For LaAgSO (P3m1), the biaxial strain in the (0001) plane is to be found at which the in-plane stress equals 1.69 GPa within 0.40 GPa. To this end, a series of calculations is performed in VASP with PBE. Runs were possible at -1.6, -0.8, +0.8 and +1.6 % only, and the discussion below is confined to these settings.

A first run is made at +1.6 %, yielding 3.25 GPa. At +0.8 %, the calculation gives 1.71 GPa. This setting was selected because the preceding value was too high and because more stretching needs more tensile stress. The result agrees with the target of 1.69 GPa to within the tolerance, so no further runs are required.